### Which strain along [0001] under uniaxial stress brings HfTiCN (R3m) to the wanted Fermi velocity?

We look for the strain along [0001] under uniaxial stress at which the Fermi velocity of HfTiCN (R3m) reaches 6.467 ×10⁵ m/s, within 0.003 ×10⁵ m/s, and answer this with PBE calculations in CP2K. At present the workflow accepts just the settings -1.5, 0, +1.5 and +3 %.

The first result is 6.462 ×10⁵ m/s, at 0 %.

This is too low, and one run does not show which way to go, so we make a second run at +3 %. It gives 6.383 ×10⁵ m/s.

That step moves away from the target. We therefore try -1.5 %, on the other side, and get 6.469 ×10⁵ m/s.

This falls within the tolerance, which completes the search in three runs.